### Picking a crystal with a set elastic constant C12 from crystals of space group R3m

Here the task is to pick, out of 10 crystals of space group R3m, one whose elastic constant C12 is 33.1 GPa, within 3.0 GPa. Each candidate is run separately with PBE in the unnamed plane-wave code. For each candidate, the mean nearest-neighbour distance is available from earlier calculations:

```
candidate   mean nearest-neighbour distance (Å)
V2MnCoSb2                                2.4715
Ge4TeSe3                                 2.6854
InAuSb2                                  2.7484
ZnBe3Te2S2                               2.2864
Ge4SeS7                                  2.4468
Al2SbAs                                  2.5402
Al2GaIn2P5                               2.4169
Si4PbC5                                  1.9147
In3BAs2P2                                2.3847
SnSeS                                    2.6541
```

To pick the next candidate, it helps that earlier results for crystals of space group R3m show the elastic constant C12 mostly falling as the mean nearest-neighbour distance rises: a larger mean nearest-neighbour distance tends to mean a lower elastic constant C12.

The first candidate is Al2GaIn2P5, and its elastic constant C12 comes out as 43.6 GPa.

That is too high, so a crystal with a larger mean nearest-neighbour distance comes next: V2MnCoSb2, whose mean nearest-neighbour distance is 2.4715 Å. It gives 114.7 GPa.

Against expectation, V2MnCoSb2 lands further from the target, which shows that mean nearest-neighbour distance isn't the only factor. To bring the value down, Ge4TeSe3 is next, as its mean nearest-neighbour distance is larger (2.6854 Å). The result is 23.9 GPa.

Based on a straight line through the previous two results, a mean nearest-neighbour distance of about 2.6637 Å should do it. That makes SnSeS (2.6541 Å) the best choice left, and it gives 20.0 GPa.

Here SnSeS breaks the rule of thumb, moving away from the target, so more than mean nearest-neighbour distance matters. With the last result too low, Al2SbAs follows (mean nearest-neighbour distance 2.5402 Å, which is smaller), and it gives 33.2 GPa.

This crystal matches 33.1 GPa within tolerance, which ends the search.